The aim was to find the biaxial strain in the (10-10) plane for which the minimum direct gap of Mg3Cd3Te5Se (P3m1) equals 0.43 eV within 0.01 eV. All runs used PBEsol in CP2K 2026.2. Structural relaxation had been carried out beforehand using r2SCAN. Calculations are available only at the following settings: 0, +1.2, +2.4 and +3.6 %.

The first run, at +3.6 %, gives 0.34 eV. The first run used the extreme setting and returned a value that was too low. This left settings on a single side of it, of which +2.4 % was tried next. The result was 0.43 eV. The tolerance is thus satisfied, and the search terminates after two runs.